## Search among crystals of four elements for a target band gap

The aim is to find, among 9 crystals of four elements, one with a band gap of 2.215 eV within 0.100 eV. Candidates are calculated one at a time with PBE0 in VASP. Before these calculations, the structures were relaxed with PBE, which is not the method used here. The table below gives the known mean atomic mass of every candidate.

```
candidate   structure  mean atomic mass (u)
Mg2ZnHgTe4        R3m                103.12
AlGa2InSb4        R3m                 96.04
Ba2HfTiO6        Amm2                 59.70
Zn2Hg2SeS3       P3m1                 88.39
ScGaBN3          P3m1                 27.92
BaSc2TiO6         R32                 37.11
ZrHfGe2O8        Cmm2                 45.25
Y2Sc3InN6        C2/m                 42.63
Cs3K3ZnSe4     P6_3mc                 81.57
```

Earlier results for crystals of four elements show that those with a higher mean atomic mass mostly have a smaller band gap. This guides the choice of candidates. The calculation for ZrHfGe2O8, the first candidate, gives a band gap of 4.753 eV. This is too high, so a crystal with a higher mean atomic mass is taken next: AlGa2InSb4, whose mean atomic mass is 96.04 u. It gives 0.769 eV. A linear estimate places the target at a mean atomic mass of about 77.61 u. Among the remaining candidates, Cs3K3ZnSe4 is nearest with 81.57 u, and its result is 3.120 eV. The last two results, joined by a straight line, point to a mean atomic mass near 87.14 u. The closest remaining candidate, Zn2Hg2SeS3 (88.39 u), gives 1.156 eV. Status: no match. Wanted mean atomic mass: between 81.57 u and 88.39 u, as inferred from the results so far and the search rule. Untried candidates in that range: none. Closest result: Cs3K3ZnSe4, 3.120 eV.